The task: find the pressure at which the mean nearest-neighbour distance of Ti2MnOs (Heusler) comes to 2.631 Å, within 0.001 Å. The runs use SevenNet-0 in SevenNet 0.13.0. We may pick from 0, 1.5, 3, 4.5 and 6 GPa. No other setting can be run.

Run one is at 0 GPa. It yields 2.638 Å.
Here the result is too high. It is known that pressure usually brings the atoms closer together. Following this, we try 3 GPa. It yields 2.624 Å.
A straight line through the last two runs reaches the target near 1.5 GPa. The closest available setting is 1.5 GPa. It gives 2.631 Å.
This is within the tolerance. The search ends.